To determine at which biaxial strain in the (100) plane the mean nearest-neighbour distance of MgHfTiO5 (Amm2) comes to 1.935 Å (within 0.002 Å), we performed a series of SevenNet-0 calculations with SevenNet 0.13.0. Runs can be carried out only at -3, -2, -1 and 0 %, with no intermediate settings.

The first run, at 0 %, gives 1.968 Å.

It is known that stretching a crystal usually moves its atoms apart. As the value reached so far is too high, the search moves to the side this points to, where −2 % gives 1.945 Å.

From a straight line through the last two points, the target should lie at roughly −2.9 %. The run at −3 %, the nearest setting available, yields 1.934 Å.

With this result inside the tolerance, the search stops, having taken three runs in total.